Choosing the pressure that gives SnBi2Te4 (I-4m2) a wanted lattice parameter c

This search concerns SnBi2Te4 (I-4m2) and its lattice parameter c. The target is 12.35 Å, with a tolerance of 0.02 Å. The setting to vary is the pressure, and the runs use PBE in VASP 6.6.1. The only settings that can be computed are 0, 1, 2, 3 and 4 GPa.

The first run is at 0 GPa. It gives 12.60 Å.
The last value was too high. It is known that pressure usually shortens the lattice parameters. We therefore try 1 GPa. With this setting the result is 12.47 Å.
A straight line through the last two runs reaches the target at about 1.9 GPa. The nearest available setting is 2 GPa. It gives 12.35 Å.
This is within the tolerance of the target. The search stops here.